# Finding the pressure that gives NaLiTa2S6 (R32) a chosen lattice parameter c

We want to find the pressure at which NaLiTa2S6 (R32) has a lattice parameter c of 15.72 Å, give or take 0.08 Å. To do so, we run calculations with PBEsol in VASP. It helps to keep in mind that the calculations cover just 0, 5, 10, 15 and 20 GPa, and nothing beyond these settings.

The search opens at 0 GPa, with a result of 16.19 Å.

It is known that pressure usually shortens the lattice parameters. Because the result obtained so far is too high, the next run uses 5 GPa, and it yields 15.74 Å. This result is within the tolerance, which brings the search to an end.